### A search over point defects in crystals that contain tin for a given change in volume per atom

The task is to find, among 10 point defects in crystals that contain tin, a crystal with a change in volume per atom of −1.127 %, within 0.100 %. Candidates are calculated one after another with HSEsol in the unnamed code.

Earlier calculations give the distance to the site's neighbours for each candidate, as shown below.

| candidate | crystal structure | defect | mean distance to neighbours (Å) |
|---|---|---|---|
| SnS2 | Fd-3m | Re-doped, cell of 24 atoms | 2.4092 |
| AuSn | NiAs type | 4.17% Si | 2.6193 |
| Cu2AuPd6Sn3 | Pmmm | 25% Ga | 2.7977 |
| Ga4SnSb2Te | I-42m | Se-doped, cell of 32 atoms | 2.5901 |
| Ag2HgSnTe2Se2 | Fmm2 | Bi-doped, cell of 32 atoms | 2.9019 |
| ZnSnF6 | R-3 | Ga-doped, cell of 32 atoms | 1.8875 |
| Ti5Sn3 | P6_3/mcm | Al-doped, cell of 32 atoms | 2.8120 |
| In3Au4Sn3 | P3m1 | Ag-doped, cell of 30 atoms | 2.8308 |
| Sn | diamond | 3.12% Fe | 2.6300 |
| CoSn2 | I4/mcm | Ni-doped, cell of 24 atoms | 2.6924 |

Earlier results for point defects in crystals that contain tin show that those with a larger distance to the site's neighbours mostly have a larger change in volume per atom. This guides the choice of the next candidate. For Bi-doped Ag2HgSnTe2Se2, taken first, the result is 1.509 %. This is too high, so a crystal with a smaller distance to the site's neighbours is chosen next: Re-doped SnS2, with a distance to the site's neighbours of 2.4092 Å. It gives −1.072 %. The result falls within the tolerance, and the search among the crystals stops here after two runs.